Question: which of 13 crystals of space group P-43m has a Debye temperature of 1266.25 K, within 30.00 K? The Debye temperature is calculated for one candidate at a time with PBEsol in Quantum ESPRESSO. Listed below is the mean atomic mass of each candidate, known in advance.

| candidate | mean atomic mass (u) |
|---|---|
| InB3N4 | 25 |
| Cd4Te3Se | 114 |
| HfTi3Ni4Si4 | 56 |
| Be4TeS3 | 32 |
| MgBe7C4 | 11 |
| Cu4Br3Cl | 66 |
| Al4AsP3 | 34 |
| Li4Zn4PN3 | 30 |
| Al3BP4 | 27 |
| Al3InP4 | 40 |
| Cu4I3Cl | 84 |
| Nb4Fe4Sb3As | 86 |
| V4Co4Si3Ge | 50 |

For crystals of space group P-43m, earlier results link a higher mean atomic mass to a lower Debye temperature in most cases. The choice of candidates follows that trend.

The first candidate is Be4TeS3, and its Debye temperature comes out as 540.01 K. Too low. Moving to a lower mean atomic mass, the next candidate is MgBe7C4 (11 u), which gives 1286.41 K. That matches the target of 1266.25 K, and the search ends after two runs.